### Selection by surface energy among films that contain tungsten

LDA calculations in Quantum ESPRESSO, one candidate at a time, seek a surface energy of 2.62 J/m² (within 0.10 J/m²) among 15 films that contain tungsten.

Values of mean nearest-neighbour distance for the candidates, taken from earlier calculations:

| candidate | crystal structure | film | mean nearest-neighbour distance (Å) |
|---|---|---|---|
| Sr2MgWO6(100) | I4/m | 5.5 Å | 1.936 |
| WPbO4(001) | I4_1/a | 8.7 Å | 1.906 |
| WMoN2(100) | Pnnm | 4.9 Å | 2.065 |
| WMoC2S2(010) | Cm | 5.6 Å | 1.894 |
| ReW2(001) | Fmmm | 19.8 Å | 2.657 |
| Nb2W3Mo2(001) | C2/m | 14.0 Å | 2.637 |
| TaW3(110) | Fm-3m | 6.7 Å | 2.682 |
| WP(100) | Pnma | 11.4 Å | 2.431 |
| AlCoW(0001) | P3_112 | 8.5 Å | 2.468 |
| TiTaWMo(010) | Cmm2 | 6.8 Å | 2.668 |
| MnW3(0001) | R-3m | 5.3 Å | 2.438 |
| WMo(100) | Cmmm | 9.4 Å | 2.625 |
| WAs(110) | I4_1md | 4.7 Å | 2.532 |
| WO2(100) | rutile | 4.9 Å | 1.929 |
| WMoSi4(100) | C2/m | 7.8 Å | 2.512 |

Among films that contain tungsten, those with a larger mean nearest-neighbour distance have mostly had a higher surface energy in earlier results, and the choice of candidates follows this.

The first candidate is WPbO4(001), with a surface energy of 0.46 J/m².

Since the value is too low, the search moves to a larger mean nearest-neighbour distance: MnW3(0001) (2.438 Å), giving 3.55 J/m².

Too high. Next is WMoN2(100), whose mean nearest-neighbour distance is smaller at 2.065 Å, giving 2.26 J/m².

To bring the value up, WP(100) with a larger mean nearest-neighbour distance (2.431 Å) is calculated next: 2.65 J/m².

WP(100) meets the target of 2.62 J/m² with 2.65 J/m², after four runs.